Among 14 crystals of space group P3m1, one with an effective electron mass of 0.38 mₑ, within 0.03 mₑ, was sought. The effective electron mass was calculated for one candidate at a time with CP2K 2026.2 at the PBE level. The candidates are listed below together with their band gap, taken from earlier calculations.

| candidate | band gap (eV) |
|---|---|
| In2Ag4BrCl5 | 1.441 |
| MgZn2Ge3O6 | 0.512 |
| LuScO3 | 3.528 |
| Al2InSbP2 | 0.379 |
| Mg6TeSe4S | 1.332 |
| RbKGeF6 | 5.747 |
| Ba2SO | 2.315 |
| MgCd7Se8 | 0.630 |
| Pb3TeSeS | 0.397 |
| Ba2TeO | 1.250 |
| CsAu3PCl | 0.536 |
| Zn5PbSe3S3 | 0.697 |
| Cd4Te3Se | 0.299 |
| Zn5HgSe3S3 | 0.713 |

Earlier results for crystals of space group P3m1 show that those with a larger band gap mostly have a larger effective electron mass. This is used to guide the choice of candidates. The first candidate was Ba2TeO, for which an effective electron mass of 0.32 mₑ was obtained. A result below the target was obtained, so In2Ag4BrCl5 was selected, having a larger band gap of 1.441 eV. The calculation gave 0.40 mₑ. The target of 0.38 mₑ is thus met within the tolerance, and the search is concluded after two runs.